To identify which of 11 crystals of space group P-4m2 reaches a minimum direct gap of 1.29 eV, within 0.10 eV, the candidates are calculated in turn with HSE06 in VASP. Relaxation of the structures had been carried out beforehand with PBEsol. For every candidate, the mean atomic mass is already available, as listed below.

| candidate | mean atomic mass (u) |
|---|---|
| TaAlO4 | 45.3 |
| ScGaN2 | 35.7 |
| HgPbSe2 | 141.4 |
| ScBN2 | 20.9 |
| ZrTiO4 | 33.8 |
| LiAgSnN2 | 52.3 |
| LaNbO4 | 49.3 |
| ZrHfS4 | 66.3 |
| NaIn3P2Te2 | 85.6 |
| ScInN2 | 46.9 |
| ScAlN2 | 25.0 |

Among crystals of space group P-4m2, a smaller minimum direct gap is mostly seen where the mean atomic mass is higher, according to earlier results. This guides the selection.

1. A minimum direct gap of 1.17 eV is obtained for the first candidate, HgPbSe2.
2. The value lies below the target. The next candidate, NaIn3P2Te2, has a lower mean atomic mass (85.6 u) and yields 1.36 eV.

This crystal is therefore the one sought, and the search is ended.